Using MACE 0.3.16 and MACE-MPA-0, we sought the pressure at which the density of InSiPb (P6_3/mmc) comes to 7.81 g/cm³, with a tolerance of 0.02 g/cm³. No setting other than 0, 0.5, 1 and 1.5 GPa can be run.

A first calculation at 0.5 GPa yields 7.69 g/cm³. The current value is too low. Pressure raises the density, so 1.5 GPa is the next choice, and it gives 7.86 g/cm³.

A straight line through the last two runs reaches the target near 1.21 GPa. The nearest available setting, 1 GPa, gives 7.78 g/cm³. The target of 7.81 g/cm³ falls between the results for 1 GPa and 1.5 GPa, two adjacent settings, and neither result is within tolerance. So no setting fits. The closest is 1 GPa (7.78 g/cm³), and a straight line between the two meets the target at roughly 1.19 GPa.